The question is which biaxial strain in the (100) plane brings the in-plane stress of Ni4B3 (C2/c) to 5.79 GPa within 0.70 GPa. I calculate this with PBE in VASP 6.6.1. Runs were possible only at -2, -1, +1 and +2 %, so the answer is limited to these settings.

The run at +1 % comes first and gives 3.12 GPa. So far the result is too low, and more stretching needs more tensile stress. I therefore tried +2 % next and got 6.00 GPa. This result is within the tolerance, which ends the search after two runs.